Calculations with r2SCAN+rVV10 in VASP 6.6.1 are used to find the number of layers at which the effective hole mass of BN (P-6m2) equals 2.838 mₑ to within 0.100 mₑ. Only the settings 1, 2, 3 and 5 layers were available for the runs.

With 1 layer as the first setting, the result is 0.652 mₑ. Because the opening run already used the outermost setting and came out too low, the search could move in one direction only. The next run used 2 layers, with the result 1.466 mₑ. The last step went the right way but not far enough, so the next run is at 5 layers, further on. It gives 2.844 mₑ. The search is complete after three runs, since 5 layers gives 2.844 mₑ, which meets the target.